Among 9 crystals of three elements, a crystal with a maximum zone-centre phonon frequency without LO shift of 166.82 cm⁻¹, within 30.00 cm⁻¹, is sought. The candidates are calculated individually with PET-OMAD-S+D3(BJ) in UPET. Previous calculations give the following bulk moduli for the candidates.

| candidate | bulk modulus (GPa) |
|---|---|
| Si5SnC6 (P3m1) | 202 |
| Si7GeC8 (Pm) | 216 |
| Ga6As5P (P3m1) | 72 |
| Mg5TeS4 (R3m) | 54 |
| GaInSb2 (P-4m2) | 50 |
| CaTiO3 (cubic perovskite) | 190 |
| Sb4Te3Se3 (C2/m) | 48 |
| Zn4CdS5 (R3m) | 77 |
| InSb3S6 (R3m) | 48 |

The selection is guided by a trend seen in earlier results for crystals of three elements: those with a higher bulk modulus tend to have a higher maximum zone-centre phonon frequency without LO shift. The search starts with Si5SnC6, and the result is 921.46 cm⁻¹. The value lies above the target. Moving to a lower bulk modulus, the next choice is Sb4Te3Se3 (bulk modulus: 48 GPa), with the result 183.98 cm⁻¹. Since the value is sufficiently close to the target of 166.82 cm⁻¹, this is the crystal that was being looked for. The search required two runs.